Question: at which biaxial strain in the (0001) plane does the effective electron mass of MoSe2 (R3m) reach 0.495 mₑ, within 0.006 mₑ? Calculations with LDA (VWN) in FLEUR answer it. Structures come from an earlier relaxation with PBE+D3(BJ). Settings are limited to -1.5, -0.75, 0, +0.75 and +1.5 %.

The first run, at 0 %, gives 0.543 mₑ. This is above the target. With a single run the direction is unclear, so -1.5 % is tried next: 0.483 mₑ. The results at -1.5 % and 0 % bracket the target. The next run, at -0.75 %, gives 0.514 mₑ. No setting meets the target 0.495 mₑ. The neighbouring settings -1.5 % and -0.75 % bracket it without either result falling within tolerance, and -1.5 % comes closest with 0.483 mₑ. Linear interpolation between them puts the target near -1.21 %.